Which of 14 films that contain scandium has a surface energy of 2.66 J/m², within 0.06 J/m²? We calculate the surface energy for one candidate at a time with PET-OMat-S in UPET. For each candidate, earlier calculations supply the mean nearest-neighbour distance, shown in the table that follows.

```
candidate        crystal structure    film  mean nearest-neighbour distance (Å)
ScAlGaN3(11-20)               P3m1   7.6 Å                                2.010
Sc4GaPt3(11-20)               R-3m   4.6 Å                                2.673
ScInCu(11-20)             P6_3/mmc   4.5 Å                                2.784
Sc3InN4(010)                  C2/m   4.9 Å                                2.181
YScAlN3(100)                  C2/m   4.8 Å                                2.028
Sc2InN3(10-10)               P-3m1  11.3 Å                                2.140
ScInN2(100)                   C2/m  13.6 Å                                2.254
ScHfCu2(110)                P4/mmm   6.8 Å                                2.704
ScNiSb(110)           half-Heusler   8.5 Å                                2.544
ScHfSi(10-10)             P6_3/mmc  16.1 Å                                2.779
Sc2GaN3(10-10)               P-3m1   5.5 Å                                1.967
ScTaB2(100)                 Pmn2_1   6.3 Å                                2.052
Sc3Ga2N5(001)                 C2/m  19.7 Å                                2.085
YSc2N3(10-10)                P-3m1  11.2 Å                                2.151
```

Among films that contain scandium, a larger mean nearest-neighbour distance mostly goes with a lower surface energy, according to earlier results. The search uses this to choose among the candidates.

The search begins with Sc2InN3(10-10). Its surface energy comes out at 2.57 J/m².

To bring the result up toward the target, we choose a smaller mean nearest-neighbour distance: ScTaB2(100) with 2.052 Å, giving 2.63 J/m².

The search therefore ends with this crystal as the one sought.